Which of 9 crystals that contain germanium has a minimum optical phonon frequency of 67.3 cm⁻¹, within 2.0 cm⁻¹? The candidates were calculated one at a time with SevenNet-0 in SevenNet to answer this.

For each candidate, the bulk modulus is already known from previous calculations and is shown below.

| candidate | bulk modulus (GPa) |
|---|---|
| HfIn2GeO7 (Cm) | 111 |
| TaW3Si7Ge (Imm2) | 193 |
| Si5Ge2SnC4 (P3m1) | 118 |
| Ag2HgGeSe2S2 (Fmm2) | 45 |
| Si4Ge5Pb (Imm2) | 57 |
| PdPtSiGe (Pmc2_1) | 131 |
| Zr3Co3SiGe2 (P-6) | 155 |
| IrRuSiGe (Pmn2_1) | 167 |
| Si2Ge3Sn (Imm2) | 56 |

For crystals that contain germanium, previous results indicate that the minimum optical phonon frequency is mostly higher when the bulk modulus is higher, and the search made use of this.

The first candidate is PdPtSiGe, whose minimum optical phonon frequency comes out as 23.6 cm⁻¹.

To raise the value, the search moves to a higher bulk modulus and takes TaW3Si7Ge (193 GPa), which gives 74.8 cm⁻¹.

A linear estimate from the two latest results places the target near a bulk modulus of 184 GPa, so IrRuSiGe, whose bulk modulus of 167 GPa is the closest among those remaining, is next. It gives 69.0 cm⁻¹.

That matches 67.3 cm⁻¹ within the tolerance, so this crystal is the one being looked for.